Using PBE+D3 in CP2K 2026.2, candidates from 10 crystals that contain aluminium are calculated one after another to find a band gap of 1.416 eV, within 0.050 eV. Structures used here come from an earlier relaxation with r2SCAN.

Already known for all candidates, the mean atomic mass is listed below.

| candidate | structure | mean atomic mass (u) |
|---|---|---|
| MgZnAl4O8 | Cm | 23 |
| AlGa2In3As6 | P1 | 80 |
| AlGa2InAs4 | Cm | 73 |
| Al2InSb3 | Imm2 | 89 |
| AlSb | wurtzite | 74 |
| Al3Ga2InAs6 | P1 | 65 |
| AlGa2InSb4 | Cm | 96 |
| InAlN2 | Cm | 42 |
| Al2GaAs3 | Imm2 | 58 |
| Al2GaSb2As | Imm2 | 74 |

Earlier results for crystals that contain aluminium show that those with a higher mean atomic mass mostly have a smaller band gap, and this guides the choice. Starting with AlGa2InAs4, the calculation gives 0.453 eV. This is too low, so a crystal with a lower mean atomic mass is next: Al2GaAs3, with 58 u. It gives 1.424 eV. With this result, the crystal sought has been found.